### Identifying a crystal with a specified gap between filled and empty levels among silicon-doped crystals

Calculations with HSE06 in the unnamed code were used to find which of 11 silicon-doped crystals has a gap between filled and empty levels of 1.1 eV, within 0.2 eV. We calculated one candidate at a time. Previous calculations give the distance to the site's neighbours of all candidates. They are summarised in the table that follows.

| candidate | crystal structure | defect | mean distance to neighbours (Å) |
|---|---|---|---|
| Al4In3As7 | R3m | Si-doped, cell of 42 atoms | 2.46 |
| In2Ge2O7 | C2/m | Si-doped, cell of 33 atoms | 1.64 |
| La2MgGeO6 | R-3 | Si-doped, cell of 40 atoms | 1.81 |
| Bi2SeO2 | I4/mmm | Si-doped, cell of 25 atoms | 3.55 |
| ZnTe | zinc blende | Si-doped, cell of 32 atoms | 2.83 |
| PbTiO3 | P4mm | Si-doped, cell of 30 atoms | 2.42 |
| ZrO2 | P2_1/c | Si-doped, cell of 24 atoms | 2.29 |
| CaGe2O5 | Pbam | Si-doped, cell of 32 atoms | 1.75 |
| Y2CS | R-3m | Si-doped, cell of 28 atoms | 2.73 |
| CdGeP2 | I-42d | Si-doped, cell of 40 atoms | 2.26 |
| MgTe | wurtzite | Si-doped, cell of 36 atoms | 2.74 |

In earlier results for silicon-doped crystals, crystals whose distance to the site's neighbours is larger mostly have a smaller gap between filled and empty levels. We rely on this trend when selecting candidates. Si-doped In2Ge2O7 was calculated first and gave a gap between filled and empty levels of 4.0 eV. The value was too high. The next candidate, Si-doped PbTiO3, has a larger distance to the site's neighbours of 2.42 Å, and it gave 0.9 eV. It is therefore the crystal that was looked for. The search required two runs.